### Candidate crystals of four elements for a prescribed band gap

We seek a crystal with a band gap of 0.7 eV, within 0.1 eV, among 10 crystals of four elements. Each candidate is calculated in turn with PBEsol+D3(BJ), using GPAW 26.7.0. The crystal structures were relaxed beforehand with r2SCAN.

The table below lists the candidates together with their mean atomic mass, which is already known.

```
candidate    structure  mean atomic mass (u)
AgGeBO4            I-4                    36
BaSrPb2O6         Imm2                    74
Zn4SiSnO8        F-43m                    38
AlGa2In2P5        Imm2                    55
AlIn2SbP2         P3m1                    73
ZnCd5SeS5         P31m                    72
Al2Ga2InAs5         Cm                    68
Al3In3AsP5          Cm                    55
ZnGaSbS            R3m                    72
Cs2NaLaCl6      P4/mmm                    64
```

Among crystals of four elements, a higher mean atomic mass mostly goes with a smaller value of the band gap, according to earlier results. The search uses this relation.

For the first candidate, ZnGaSbS, the band gap is 0.0 eV.

The value falls short of the target, so the search moves to a lower mean atomic mass. The next candidate, AlGa2In2P5, has 55 u. It yields 1.2 eV.

Drawing a straight line through the two latest results gives a mean atomic mass of roughly 62 u. Among those left, Cs2NaLaCl6 lies nearest, at 64 u. It yields 2.9 eV.

For Cs2NaLaCl6, the value moved the wrong way. The mean atomic mass alone does not determine the result. Further candidates are examined. Since the result is too high, a candidate with a higher mean atomic mass is chosen. Al2Ga2InAs5 has a mean atomic mass of 68 u and gives 0.7 eV.

This crystal is therefore the one sought, and the search ends.